At what thickness of a film with (10-10) faces does the minimum direct gap of MgTe (wurtzite) reach 2.979 eV within 0.009 eV? Runs with SCAN in VASP 6.6.1 settle this. The calculations rest on structures relaxed earlier with r2SCAN. Calculations are available only at 4, 7.9, 11.9 and 15.8 Å, so the answer must be chosen from these settings.

In the first run, at 4 Å, the value obtained is 3.457 eV. The opening run, at the outermost setting, returned a value that is too high. The remaining candidates all lie on one side of it, so 11.9 Å follows, with a result of 3.007 eV. The change was in the right direction yet fell short, and 15.8 Å is tried next, with 2.984 eV as the result. The target of 2.979 eV is thereby reached within the tolerance, after three runs in total.